Goal: find the pressure that gives LiF (rock salt) a minimum direct gap of 10.24 eV, to within 0.06 eV. Each run is an LDA calculation in Elk. The structures were relaxed beforehand with PBEsol. The search is limited to 0, 3, 6 and 12 GPa. Runs at other settings are not possible.

The first run, at 3 GPa, gives 9.38 eV. That is too low. We need a second point to see the trend and choose 12 GPa. The result is 10.27 eV. That is close enough to 10.24 eV. The search stops after two runs.